## A crystal with a set minimum direct gap, chosen from crystals that contain aluminium

The task is to find, among 11 crystals that contain aluminium, a crystal whose minimum direct gap lies within 0.100 eV of 0.936 eV. Candidates are calculated one after the other with PBE in GPAW. The calculations start from structures that had been relaxed beforehand with PBEsol.

For every candidate, the mean atomic mass is known in advance. The values are as follows.

| candidate | mean atomic mass (u) |
|---|---|
| Al2Ga3InN6 (P3m1) | 38.50 |
| LuAl2GaO6 (R3) | 39.47 |
| Al2CO (P-6m2) | 20.49 |
| LiScNbAlO6 (Pm) | 26.78 |
| Y3Al3In2N8 (Cm) | 43.09 |
| Al3InN4 (P3m1) | 31.47 |
| LaScAl2O6 (Fm-3m) | 33.38 |
| ScAlIn2As4 (P3m1) | 75.16 |
| AlB2PN2 (P3m1) | 17.93 |
| BaAl2SnO6 (R32) | 40.60 |
| AlIn5P6 (P-4m2) | 65.58 |

Since earlier results for crystals that contain aluminium show that those with a higher mean atomic mass mostly have a smaller minimum direct gap, the mean atomic mass of each candidate offered a guide to where its minimum direct gap would lie.

The first candidate is LuAl2GaO6, and its minimum direct gap comes out as 4.091 eV.

The result lies above the target. The next candidate therefore has a higher mean atomic mass: ScAlIn2As4, at 75.16 u, which gives 0.588 eV.

The last two results, joined by a straight line, point to a mean atomic mass of about 71.61 u. Running AlIn5P6 (65.58 u), the nearest remaining, gives 0.979 eV.

The crystal therefore meets the condition, and no further candidates need to be checked.